We sought the share of As replaced by P at which the volume per atom of InAs (zinc blende) reaches 29.4 Å³, within 0.2 Å³, using PBE calculations in GPAW. Runs can be carried out only at 0, 25, 50, 75 and 100 %, with no intermediate settings.

A first calculation at 50 % gives a value of 27.8 Å³. As the value falls short of the target and one run alone gives no indication of direction, we tried 25 % next and obtained 28.6 Å³. A straight line through the last two runs reaches the target at about 0 %. The nearest available setting is 0 %, which gives 29.4 Å³. The result lies close enough to 29.4 Å³ to fall within the tolerance, and no further runs are needed.